The target is a minimum direct gap of 2.73 eV for MgSn3O4 (single layer), within 0.01 eV, and the setting to be found is the biaxial strain in its plane. All runs use PBEsol in GPAW. Only the settings -0.75, 0, +0.75 and +1.5 % can be used for the calculations.

Starting at 0 %, the calculation gives 2.70 eV. The result is too low. To see which way to move, a second run is made at -0.75 %, giving 2.73 eV. With this result inside the tolerance, the search for 2.73 eV is complete after two runs.